Screening crystals that contain aluminium by formation energy

Which of 8 crystals that contain aluminium had a formation energy of -0.44 eV/atom, within 0.05 eV/atom? We calculated one candidate after another with AM05 in Quantum ESPRESSO 7.5.

Each candidate's mean nearest-neighbour distance, taken from earlier calculations, is given in the table.

| candidate | mean nearest-neighbour distance (Å) |
|---|---|
| Al2CO (R-3m) | 1.96 |
| TaAlO4 (I-4m2) | 1.94 |
| TiAlFeCo (F-43m) | 2.48 |
| NbAlRu2 (Heusler) | 2.65 |
| Sc3AlN4 (Pmmm) | 2.16 |
| Al2CuPt (P-3m1) | 2.53 |
| YAlN2 (P4/mmm) | 2.28 |
| Al3Rh (R-3m) | 2.60 |

Among crystals that contain aluminium, earlier results had shown that the formation energy was mostly higher where the mean nearest-neighbour distance was larger. We used this to pick candidates.

1. The first candidate was TiAlFeCo, with a formation energy of -0.60 eV/atom.
2. The result was below the target, so Al2CuPt came next, at a larger mean nearest-neighbour distance of 2.53 Å. It gave -0.41 eV/atom.

This crystal was the one sought, which ended the search.